For CaC2 (I4/mmm), the volume per atom should come to 15.562 Å³, within 0.200 Å³, and the task is to find the pressure that does this. Calculations are made with PBE in GPAW 26.7.0. The calculations can be set up at 0, 5, 10 and 15 GPa, and at no other settings.

Starting at 0 GPa, the calculation gives 16.074 Å³. So far the result is too high. It is known that pressure lowers the volume per atom. That points to 5 GPa as the next setting, and it gives 14.878 Å³. The search ends without a match. The target of 15.562 Å³ lies between the results of 0 GPa and 5 GPa, which are neighbours among the available settings, yet both fall outside the tolerance. 0 GPa comes closest, at 16.074 Å³. Interpolating linearly between the two gives about 2.1 GPa for the target.